**Tuning the mean nearest-neighbour distance of BeTe (zinc blende) through the thickness of a film with (110) faces**

The aim is to find the thickness of a film with (110) faces at which the mean nearest-neighbour distance of BeTe (zinc blende) reaches 2.3857 Å within 0.0008 Å. Each run uses PBEsol in VASP. Only the settings 6, 7.9, 9.9 and 11.9 Å are available for calculation.

The search starts at 6 Å, which gives 2.3823 Å.

A value that is too low at the end of the range leaves only one direction open. This was the case for the first run. The next run used 9.9 Å. The calculation gave 2.3926 Å.

Between 6 Å and 9.9 Å the value crosses the target. At 7.9 Å, within that range, the result is 2.3856 Å.

This is within the tolerance. The search is complete.